The aim is to find, among 12 crystals that contain molybdenum, a crystal whose elastic constant C11 is 248.39 GPa, to within 10.00 GPa. Candidates are calculated one after the other using PBEsol in the unnamed plane-wave code.

Here are the candidates together with their formation energy, as found in earlier calculations.

| candidate | structure | formation energy (eV/atom) |
|---|---|---|
| Al5AgWMo | P4/mmm | -0.086 |
| TaNbMoC2 | R3m | -0.499 |
| TaNb4Mo5 | P4/mmm | -0.140 |
| VAl2Mo5 | P-4m2 | -0.255 |
| Ti3Mo3P4C2 | P-3m1 | -0.686 |
| Nb2Co3Mo | R-3m | -0.130 |
| NbMo2CN2 | P-6m2 | -0.741 |
| TiAl5AgMo | P4/mmm | -0.241 |
| Al3Mo2 | I4/mmm | -0.087 |
| TiMo8 | I4/mmm | -0.089 |
| NbMo2 | P-3m1 | -0.088 |
| VMoC | I-4m2 | -0.260 |

As a guide, earlier results show that crystals that contain molybdenum with a higher formation energy mostly have a lower elastic constant C11.

The search starts with NbMo2, which gives 384.13 GPa. Too high. Moving to a higher formation energy, the next choice is Al5AgWMo (-0.086 eV/atom), which yields 247.68 GPa. This crystal is within the tolerance, and the search is complete.